In this section I try to find which of 16 crystals that contain hafnium has a formation energy of -0.5970 eV/atom to within 0.0900 eV/atom, calculating the formation energy of one candidate after another with rVV10 in VASP 6.6.1.

For each candidate, the mean atomic mass is already known, as shown in the table below.

```
candidate   structure  mean atomic mass (u)
HfMo3Te8           Pm                 123.9
HfTiTe6            Pm                 124.0
Hf2TeS3          P3m1                  96.8
HfVPd3Te10         Cm                 121.6
HfSnSe2S2        P3m1                  86.5
HfTiO6             Pm                  40.3
MgHfGe2O5        P3m1                  47.6
HfVSe2S2        P-3m1                  75.2
HfNb2Ge3O9       P4mm                  48.4
HfSnSeS3         P3m1                  78.7
HfO2         P4_2/nmc                  70.2
HfSnTe2Se2       P2/m                 118.4
HfCuGe2O5        P3m1                  51.9
HfGeN2            R3m                  69.8
Hf3WTe4S4        P3m1                 113.2
HfMoTe4            Pm                 130.8
```

Previous results for crystals that contain hafnium reveal a tendency for a higher mean atomic mass to accompany a higher formation energy, and the candidates were chosen with this in mind.

The first candidate is HfTiTe6, whose formation energy comes out as -0.4831 eV/atom. Since the result is too high, I chose a crystal with a lower mean atomic mass next, namely HfSnTe2Se2 (118.4 u), and it gives -0.5810 eV/atom. This value is sufficiently close to the target, so this crystal is the one the search was aiming for.